We want the share of Ge replaced by Si at which the volume per atom of KNaGeAs2 (C2) reaches 28.5 Å³, within 0.1 Å³. PBE calculations in GPAW 26.7.0 answer this. Our data set gives results at 0, 25, 50, 75 and 100 % only.

The search starts at 25 %, with a result of 28.9 Å³. This is above the target. We do not yet know the direction, so a second run at 0 % follows. It yields 29.2 Å³. Fit a straight line to the last two points. It predicts the target at about 58 %. At 50 %, the nearest setting, we obtain 28.5 Å³. That is close enough to 28.5 Å³, and we stop here after three runs.